### Finding the biaxial strain in the (001) plane that sets the density of Cs2PtI6 (Fm-3m)

For Cs2PtI6 (Fm-3m), the biaxial strain in the (001) plane is adjusted until the density comes to 5.18 g/cm³, within 0.01 g/cm³. The density is calculated with r2SCAN in VASP. Runs are available only at -2.4, -1.2, 0, +1.2 and +2.4 %.

At 0 %, the first run gives 5.25 g/cm³. So far the result is too high. Because stretching a crystal usually lowers its density, the search moved to +1.2 %. That run gave 5.18 g/cm³. This value lies close enough to the target of 5.18 g/cm³. The search is complete.